## Screening films with (11-20) faces that contain tellurium for work function

Among 11 films with (11-20) faces that contain tellurium, the one sought has a work function of 4.762 eV, allowing 0.030 eV. Its work function is obtained candidate by candidate with PBE in Quantum ESPRESSO 7.5. From earlier calculations, the mean nearest-neighbour distance of every candidate is already known:

```
candidate         crystal structure                     film  mean nearest-neighbour distance (Å)
Pd3Pt2Te5(11-20)                  –  10 Å, Pt at the surface                               2.7284
Ni2Pd3Te5(11-20)                  –  10 Å, Ni at the surface                               2.6358
Fe2TeSe(11-20)                P-6m2                    8.0 Å                               2.5231
Au2Ge2Te5(11-20)              P-3m1                    4.2 Å                               2.7158
CoTe(11-20)               NiAs type                    7.9 Å                               2.5087
Sc2Te2Se(11-20)               P-6m2                    6.5 Å                               2.7164
Pd2TeSe(11-20)                P-6m2                    4.1 Å                               2.5452
Pb2TeS(11-20)                  R-3m                    6.7 Å                               2.9623
Pb5TeS4(11-20)                 R-3m                    6.5 Å                               2.7710
Pb2TeSe(11-20)                 R-3m                    6.8 Å                               3.0771
PtTeSe(11-20)                 P-3m1                    5.9 Å                               2.5670
```

Earlier results for films with (11-20) faces that contain tellurium show that those with a larger mean nearest-neighbour distance mostly have a smaller work function. This guides the choice among the candidates. Starting with Pb2TeSe(11-20) gives 4.419 eV. With the result too low, Pb2TeS(11-20) is chosen for its smaller mean nearest-neighbour distance of 2.9623 Å. It returns 4.409 eV. Pb2TeS(11-20) does not follow the rule of thumb: its result lies further from the target. The mean nearest-neighbour distance is only part of the picture. Since the result falls short of the target, Pd3Pt2Te5(11-20) follows, its mean nearest-neighbour distance being smaller at 2.7284 Å. The result is 4.754 eV. This crystal matches the target of 4.762 eV and is the one that was looked for. The search ends after three runs.